# NaSrTa2O6 (Cmmm): density as a function of biaxial strain in the (001) plane

The aim was to find the biaxial strain in the (001) plane at which the density of NaSrTa2O6 (Cmmm) reached 7.437 g/cm³, within 0.020 g/cm³. This was determined by calculations with LAK in VASP. The calculations were restricted to -2, -1, 0, +1 and +2 %, and no other settings were available.

The initial setting was 0 %, for which 7.328 g/cm³ was obtained. The current value was too low, and because stretching a crystal usually lowers its density, the search turned to the side this implied. At -1 % the result was 7.436 g/cm³. This value satisfied the tolerance set for the target, and the search finished after two runs in total.